It was to be determined at which pressure the density of Sr2ZrHfO6 (P4/mmm) comes to 6.78 g/cm³ within 0.03 g/cm³. Calculations were performed with VASP 6.6.1 at the PBEsol level. For this search, computations are limited to the settings 0, 5, 10 and 20 GPa.

Initially, 0 GPa was used, and 6.45 g/cm³ was obtained. So far the result is too low. It is known that pressure raises the density. Accordingly, 10 GPa is chosen as the next setting, and 6.79 g/cm³ is obtained. The target is reached at 10 GPa, with 6.79 g/cm³. The search was thus completed after two runs. By interpolation between the runs, exactly 6.78 g/cm³ would be reached at about 9.71 GPa.